The question addressed here is which of 12 crystals of space group R-3 has a volume per atom of 10.31 Å³, within 0.50 Å³. The volume per atom is calculated for one candidate at a time with PBE in VASP.

Each candidate's mean atomic mass has been determined previously and is shown below.

| candidate | mean atomic mass (u) |
|---|---|
| LiNbF6 | 27 |
| ZrMnB2O6 | 26 |
| Li8ZrO6 | 16 |
| NbCuO3 | 41 |
| Na2HfWO6 | 50 |
| La2CoNiTe6 | 116 |
| LaIrPb2O6 | 84 |
| La4Si3O12 | 44 |
| Co6Pd14Sb7 | 100 |
| Al7CCl12 | 31 |
| Mn3SeO6 | 34 |
| GaCuC2O6 | 25 |

Prior results for crystals of space group R-3 suggest that the volume per atom is mostly larger where the mean atomic mass is higher, and the search makes use of this relation.

Starting with La4Si3O12, the calculated volume per atom amounts to 11.10 Å³. As the result is too high, NbCuO3 is chosen next, its mean atomic mass of 41 u being lower. It produces 11.82 Å³. The calculation for NbCuO3 departs from the target rather than approaching it. This indicates that other factors besides the mean atomic mass play a part. The search goes on. As the result is too high, Al7CCl12 is chosen next, its mean atomic mass of 31 u being lower. It produces 22.09 Å³. For Al7CCl12, the result moved away from the target in spite of the rule of thumb. Evidently the mean atomic mass is not all that matters, and further candidates are considered. Since the value exceeds the target, the search turns to a crystal with a lower mean atomic mass, namely Li8ZrO6 (16 u). The result is 9.09 Å³. A linear estimate based on the last two calculations gives a mean atomic mass of approximately 17 u. The search continues with GaCuC2O6, whose mean atomic mass of 25 u is the nearest available, and obtains 9.91 Å³. This crystal is therefore the one sought, and the search concludes.